### Setting the volume per atom of CuSe (P6_3/mmc) by variation of pressure

At which pressure does the volume per atom of CuSe (P6_3/mmc) reach 18.8 Å³, within 0.1 Å³? This is determined by calculations with PBEsol in VASP 6.6.1. Runs are possible only at the following settings: 0, 2.5, 5 and 10 GPa.

The first run is made at 0 GPa. Result: 19.5 Å³.

The value so far is too high. Since pressure lowers the volume per atom, the next setting was taken on the side this indicates: 5 GPa, which gave 18.4 Å³.

A straight line through the last two runs reaches the target at about 3.2 GPa. The nearest available setting, 2.5 GPa, gives 18.9 Å³.

This meets the target of 18.8 Å³ within the tolerance. No further runs were made.